Crystals of space group P3m1: identification of a crystal with a specified mean nearest-neighbour distance

The search covers 12 crystals of space group P3m1, with the aim of finding a mean nearest-neighbour distance of 2.28 Å (tolerance 0.03 Å). Candidates were calculated one after another with PBEsol in GPAW.

The mean atomic mass of each candidate, known beforehand, is listed below.

| candidate | mean atomic mass (u) |
|---|---|
| LuCuBrN | 83 |
| Al2AsN | 36 |
| Ge2C | 52 |
| AlIn2As3 | 80 |
| InSn | 117 |
| Ta2ReMoP4 | 96 |
| Ni7Si2Ge2 | 56 |
| Ni2TeO | 65 |
| CdPbSe2 | 119 |
| CaZnSeS | 54 |
| InAgSO | 68 |
| MgSiBi2 | 118 |

Within crystals of space group P3m1, earlier results link a higher mean atomic mass to a larger mean nearest-neighbour distance in most cases. The candidates were chosen on this basis.

For InSn, the first candidate, the calculated mean nearest-neighbour distance is 3.26 Å. The result is too high. The next candidate, Al2AsN, has a lower mean atomic mass (36 u) and gives 2.05 Å. Connecting the last two results by a straight line gives a mean atomic mass of about 51 u for the target. The next candidate, Ge2C (52 u), gives 2.10 Å. Since the value falls short of the target, Ni2TeO was taken next because of its higher mean atomic mass of 65 u. The result is 2.03 Å. Ni2TeO moved the result away from the target. The mean atomic mass thus does not fully govern the outcome, and the search was continued. Since the value falls short of the target, AlIn2As3 was taken next because of its higher mean atomic mass of 80 u. The result is 2.54 Å. Linear estimate: a mean atomic mass of about 72 u. Nearest remaining candidate: InAgSO, with 68 u. Result: 2.29 Å. This crystal is the one sought, and the search ends after six runs.